The aim was to find the strain along [1-100] under uniaxial stress at which the density of Co3Si (P6_3/mmc) reached 8.08 g/cm³, within 0.01 g/cm³. This was answered with GFN1-xTB calculations in tblite 0.8.0. Only the settings -3, -1.5, 0, +1.5 and +3 % were available for the runs.

The run at 0 % came first and gave 8.11 g/cm³. The value so far was too high. Since stretching a crystal usually lowers its density, the next run used +1.5 %, which gave 8.07 g/cm³. This was within the tolerance, and the search ended after two runs.